### Looking for a crystal with a chosen density of states near the Fermi level among films that contain zirconium

I tried to identify which of 16 films that contain zirconium has a density of states near the Fermi level matching 0.95 states/eV per atom within 0.03 states/eV per atom. For this I ran PBEsol calculations in VASP, one candidate at a time.

I started from earlier calculations of the mean nearest-neighbour distance, which I collected for all candidates in this table:

| candidate | crystal structure | film | mean nearest-neighbour distance (Å) |
|---|---|---|---|
| ZrTiSi4(110) | C2/m | 10.5 Å | 2.48 |
| ZrTiCN(110) | P4/mmm | 6.7 Å | 2.15 |
| Zr4SN4O(001) | – | 8 Å, S at the surface | 2.12 |
| ZrHfSi2(010) | Pmc2_1 | 15.7 Å | 2.56 |
| Mg2Zr5Hf3(11-20) | – | 8 Å, Mg at the surface | 3.03 |
| ZrHfN2(11-20) | P-6m2 | 4.7 Å | 2.10 |
| Zr2CuPt(110) | P4/mmm | 4.7 Å | 2.67 |
| ZrCd2(110) | I4/mmm | 6.6 Å | 2.99 |
| ZrHfTiN3(010) | Imm2 | 8.9 Å | 2.13 |
| ZrIr2MoSi2(010) | Pmc2_1 | 14.5 Å | 2.47 |
| Zr2TiTaSi4(100) | – | 7 Å, Ta at the surface | 2.50 |
| ZrN(001) | rock salt | 13.7 Å | 2.23 |
| ZrTaNbP3(10-10) | – | 10 Å, Zr at the surface | 2.53 |
| Zr2NiPt(010) | Amm2 | 10.1 Å | 2.64 |
| LiZrSiAs(100) | P4/nmm | 5.4 Å | 2.56 |
| ZrHf2Si3(001) | – | 8 Å, Zr at the surface | 2.54 |

My choice was guided by a trend in earlier results for films that contain zirconium: those with a larger mean nearest-neighbour distance mostly also have a higher density of states near the Fermi level. My first calculation was for ZrTiCN(110), with a result of 0.30 states/eV per atom. Since the result was below the target, I moved to a larger mean nearest-neighbour distance and tried Zr2CuPt(110) (2.67 Å), which gave 1.47 states/eV per atom. A straight line through the last two results puts the target at a mean nearest-neighbour distance of about 2.44 Å. Of the candidates left, ZrIr2MoSi2(010) (2.47 Å) comes nearest, and it gave 0.70 states/eV per atom. From a linear estimate based on the last two results, the target should lie near a mean nearest-neighbour distance of 2.53 Å. The closest remaining candidate was ZrTaNbP3(10-10), at 2.53 Å, which gave 0.70 states/eV per atom. Because the result was too low, I looked for a larger mean nearest-neighbour distance and chose ZrHfSi2(010) at 2.56 Å. I got 0.57 states/eV per atom. With ZrHfSi2(010), the search moved away from the target instead of closer, so the mean nearest-neighbour distance is not all that counts. I still went on with the search. To bring the result up, I went to Zr2NiPt(010), which has a larger mean nearest-neighbour distance (2.64 Å). Its result was 0.94 states/eV per atom. This crystal is the one I was looking for, so the search ended there.